The aim is to find the strain along [001] under uniaxial stress at which the volume per atom of Al3Sb2As (Cmcm) reaches 21.75 Å³, to within 0.02 Å³. Calculations with r2SCAN in VASP are used for this. The available settings are limited to -2.4, -1.2, 0, +1.2 and +2.4 %.

First run: 21.65 Å³ at 0 %.

+2.4 % is chosen next because the value is too low and stretching a crystal usually gives it more volume. It gives 21.87 Å³.

Drawing a straight line through the last two results gives about +1.1 %, so the next run is at +1.2 %, the nearest setting. It gives 21.75 Å³.

That is close enough to 21.75 Å³, and the search finishes here.